At which biaxial strain in the (001) plane does the mean nearest-neighbour distance of WMoN2 (Pmm2) reach 2.180 Å, within 0.001 Å? I answer this question with calculations using PBEsol in VASP. The available data are limited to the settings 0, +1, +2 and +3 %.

At 0 %, the starting point, the result is 2.161 Å. The search has so far produced a value that is too low. As stretching a crystal usually moves its atoms apart, the setting to try next is +1 %. Its result is 2.170 Å.

A linear estimate from the last two results places the target near +2.1 %. I therefore ran at +2 %, the closest setting available, which gives 2.180 Å. This meets the target of 2.180 Å within the tolerance, which concludes the search.